The biaxial strain in the (0001) plane that gives In2PN (R3m) a chosen mean nearest-neighbour distance

This entry records a search for the biaxial strain in the (0001) plane at which In2PN (R3m) attains a mean nearest-neighbour distance of 2.3204 Å to within 0.0008 Å, using PBE in VASP. Calculations for this entry are available only at -1, 0, +1 and +2 %.

The search begins at +2 %, where the result is 2.3260 Å. The value so far is too high, and since stretching a crystal usually moves its atoms apart, the next setting to try is 0 %, which gives 2.3153 Å. A linear estimate from the last two results puts the target near +1.0 %, so the next run is at +1 %, the closest setting available, and gives 2.3206 Å. This meets the target of 2.3204 Å within the tolerance, and the search is complete.